The shear modulus of crystals of four elements and the search for a given value

Among 10 crystals of four elements, I looked for one with a shear modulus of 26.0 GPa, within 3.0 GPa, calculating the shear modulus with SevenNet-0+D3(BJ) in SevenNet for one candidate at a time. Earlier calculations provide the formation energy for all of the candidates, which I list here.

```
candidate    structure  formation energy (eV/atom)
SrLi3InTe4       P-43m                     −0.7070
HfSiSn2O8         C2/m                     −2.4200
HfSn3SeS7         P3m1                     −0.8066
Al4SnPbO8           Pm                     −2.5620
La3GdPt4Bi4      P-43m                     −1.0189
Ba3Zr2HfO9      P4/mmm                     −3.4071
GaInCu2O4         Pmma                     −1.2516
KNa4AuSb2         R-3m                     −0.4726
Bi2Sb2Te5Se       C2/m                     −0.2304
Zr2TiVS8         P-3m1                     −1.3448
```

In earlier results for crystals of four elements, the formation energies and shear moduli mostly move in opposite directions, a higher formation energy going with a lower shear modulus. I used this when choosing among the candidates.

1. The first candidate was HfSn3SeS7, for which the shear modulus came out as 18.6 GPa.
2. To bring the value up, the next crystal needed a lower formation energy. I took La3GdPt4Bi4, with −1.0189 eV/atom, and the result was 26.5 GPa.

The search can stop here, as this crystal matches the target value, 26.0 GPa.